**Search for a target elastic constant C11 among crystals that contain lanthanum**

To find which of 12 crystals that contain lanthanum has an elastic constant C11 of 221.91 GPa within 10.00 GPa, candidates are calculated singly with MACE-MPA-0 in MACE 0.3.16. For each candidate, the formation energy is known from earlier calculations:

\begin{tabular}{lrr}
\hline
candidate & structure & formation energy (eV/atom) \\
\hline
RbLaGe2O6 & P4/mmm & -2.20 \\
La2MgSiO6 & R-3 & -3.30 \\
LaZrN2 & R-3m & -1.59 \\
La2CdSiO6 & R-3 & -2.89 \\
KLaNb2O6 & P4/mmm & -2.82 \\
KLaRu2S6 & P4/mmm & -0.76 \\
RbLaAu4O8 & I-4 & -1.08 \\
KLaZnH6 & P3m1 & -0.32 \\
LaAl2Ga5O12 & R3 & -2.41 \\
Li2LaCd & Heusler & -0.10 \\
LaRuBi2O6 & R3 & -1.72 \\
LaYBr3Cl3 & P-6 & -2.28 \\
\hline
\end{tabular}

Earlier results for crystals that contain lanthanum show that those with a higher formation energy mostly have a lower elastic constant C11. This trend guided the choice of candidates.

A first calculation for RbLaAu4O8 yields 116.03 GPa. The result falls short of the target. LaYBr3Cl3, whose formation energy is lower at -2.28 eV/atom, follows and gives 33.02 GPa. Contrary to the rule, LaYBr3Cl3 leads away from the target. The formation energy alone does not decide the outcome, and the search continues. Since the value is below the target, La2CdSiO6 is chosen for its lower formation energy of -2.89 eV/atom. Its result is 220.46 GPa. The search ends with this crystal, which meets the target of 221.91 GPa after three runs.